### Adjustment of the biaxial strain in the (010) plane for a chosen band gap of Na2CuF4 (P2_1/c)

This section determines the biaxial strain in the (010) plane at which Na2CuF4 (P2_1/c) has a band gap of 0.916 eV, to within 0.005 eV, using PBEsol calculations in GPAW. Only a fixed set of settings could be run, namely -1.2, 0, +1.2 and +2.4 %.

At 0 %, the first calculation yielded 0.856 eV. Too low a value and no indication of direction led to a second run, at -1.2 %, which yielded 0.821 eV. From a straight line through the previous two runs, I estimated about +2.1 %. The nearest setting available was +2.4 %, where the value came out as 0.919 eV. Since this value lies within the tolerance, no further runs were needed, and the search took three runs in total.